### Tuning the in-plane stress of Cr6CdGe (Pm-3) by biaxial strain in the (001) plane

The question addressed is which biaxial strain in the (001) plane brings the in-plane stress of Cr6CdGe (Pm-3) to 6.04 GPa, within 0.70 GPa. Answers are obtained from PBEsol calculations carried out in VASP 6.6.1. Calculations are available only at the following settings: -1.6, -0.8, +0.8 and +1.6 %.

The first run, at +0.8 %, gives 3.21 GPa. The result up to this point is too low. Given that more stretching needs more tensile stress, the setting +1.6 % is examined next. It gives 6.12 GPa. At +1.6 % the value of 6.12 GPa meets the target, and the search concludes after two runs.